This section follows a search for the biaxial strain in the (100) plane that gives TiRu2Mo (P4/mmm) an in-plane stress of 7.659 GPa, within 0.700 GPa, the in-plane stress being calculated with PBEsol in VASP 6.6.1. It should be kept in mind that the available settings are restricted to -1.6, -0.8, +0.8 and +1.6 %, and no calculation can be performed between or beyond them.

At -1.6 %, the starting point, the result is -7.673 GPa. It is known that more stretching needs more tensile stress. With the current value too low, this fixes the side on which the search must continue, and the run with +0.8 % returned 3.693 GPa.

A straight line through the last two runs reaches the target at about +1.64 %. The nearest available setting is +1.6 %, which gives 7.258 GPa. That is close enough to 7.659 GPa, so no further run is needed.

All of these calculations are gathered in the table that follows, in the order in which they were performed.

```
strain (%)  in-plane stress (GPa)
-1.6                       -7.673
0.8                         3.693
1.6                         7.258
```